The question is at which biaxial strain in the (0001) plane the density of SiO2 (P3_121) reaches 2.47 g/cm³, within 0.01 g/cm³. I answered it with PET-OMat-S calculations in UPET. Keep in mind that runs are only possible at -0.75, 0, +0.75 and +1.5 %, so the answer has to be one of those settings.

First run: 0 %, giving 2.50 g/cm³. The value so far is too high. Since stretching a crystal usually lowers its density, the next setting to try is +1.5 %, which gave 2.44 g/cm³. A straight line through the last two runs hits the target at about +0.75 %. The nearest setting available is +0.75 %, which gives 2.47 g/cm³. Good enough, as it's inside the tolerance, and the search ends there.